Which of 9 crystals that contain tantalum has a band gap of 2.29 eV, within 0.10 eV? The band gap is calculated for one candidate at a time with WC in Quantum ESPRESSO 7.5. All structures are those obtained by prior relaxation with PBEsol. Known values of mean atomic mass for the candidates are as follows.

```
candidate,structure,mean atomic mass (u)
HfTaCN,R3m,96
YTaO4,P2_1,56
TaW3CN3,P3m1,98
TaNb2CN2,C2,68
TaW2N3,R32,98
TaSiC2,R3m,58
TaAsO4,Pmn2_1,53
Ta3NbO10,Amm2,57
Ta2O5,Pbam,63
```

Earlier results for crystals that contain tantalum show that those with a higher mean atomic mass mostly have a smaller band gap, which guides the choice of candidates.

Calculation begins with HfTaCN, whose band gap is 0.00 eV. Too low, so the search turns to a lower mean atomic mass, choosing Ta2O5 (63 u), which gives 2.98 eV. A straight line through the last two results puts the target at a mean atomic mass of about 71 u. Of those left, TaNb2CN2 comes nearest (68 u) and gives 0.00 eV. The results so far and the search rule place the sought crystal at a mean atomic mass between 63 u and 68 u, but none of the remaining candidates falls in this range. The closest result, 2.98 eV, was obtained for Ta2O5.